This search determines the biaxial strain in the (0001) plane that brings the volume per atom of Si3Ge (P3m1) to 20.2 Å³ (tolerance 0.1 Å³). Each run is a PBEsol calculation in GPAW 26.7.0. Runs are available only at -1.6, -0.8, 0, +0.8 and +1.6 %.

At 0 %, the starting point, the result is 20.7 Å³. The last result is too high. Given that stretching a crystal usually gives it more volume, the search continues with -1.6 %. The result there is 20.2 Å³. The search is complete after two runs, since this value is within the tolerance.